Which biaxial strain in the (001) plane gives In2Si2O7 (C2/m) a minimum direct gap of 5.149 eV, within 0.010 eV? Runs with mBJ in VASP settle the question. Before these calculations, the structures had been relaxed with PBEsol. Calculations are available only at the following settings: -1, 0, +1 and +2 %.

At 0 %, the first run yields 5.074 eV. The result lies below the target, and one run cannot show which way to move. The run at −1 % gives 5.155 eV. With 5.155 eV at −1 %, the target of 5.149 eV is met after two runs.